For Cs (bcc), the mean nearest-neighbour distance is to be brought to 5.42 Å within 0.04 Å by choosing the share of Cs replaced by K. Runs use r2SCAN in VASP. Runs are possible only at 0, 25, 50, 75 and 100 %.

A first run is made at 25 %. It gives 5.19 Å. The value is below the target. With only one run the direction is unclear, so 75 % is tried next, giving 4.82 Å.

Further from the target than before. Reversing direction, the run at 0 % gives 5.41 Å. That meets the target of 5.42 Å within the tolerance, so no further runs are needed.